The question was which biaxial strain in the (11-20) plane brings the maximum atomic spin moment of Al2FeCoAs2 (R-3m) to 0.347 μB, give or take 0.009 μB. I answered it with PBE runs in VASP 6.6.1. Keep in mind that the settings are limited to -2, -1, 0, +1 and +2 %.

The starting point was 0 %, which gave 0.371 μB. That was above the target, and one run can't show the direction. A second run at +1 % gave 0.427 μB. The result moved the wrong way. So the next run was at −1 %, on the other side. It gave 0.327 μB. −1 % and 0 % are neighbours among the settings. The target of 0.347 μB lies between their results, but neither is within the tolerance. The closest is −1 %, with 0.327 μB. A straight line between the two reaches the target at about −0.5 %.